**Finding the pressure that gives CsPbI3 (cubic perovskite) a chosen lattice parameter a**

Using LDA in SIESTA, we search for the pressure at which the lattice parameter a of CsPbI3 (cubic perovskite) equals 6.1197 Å, give or take 0.0080 Å. Since calculations could be done at 0, 0.5, 1 and 2 GPa only, the question must be answered among these values.

The search opens with a run at 2 GPa, which gives 6.0123 Å. 1 GPa is the next choice: the value is too low, and pressure usually shortens the lattice parameters. It yields 6.0827 Å. From a straight line through the two latest points, the target should lie at roughly 0.47 GPa. A run at 0.5 GPa, the nearest setting to this, yields 6.1223 Å. We have thus reached 6.1197 Å within the tolerance, and the search finishes here.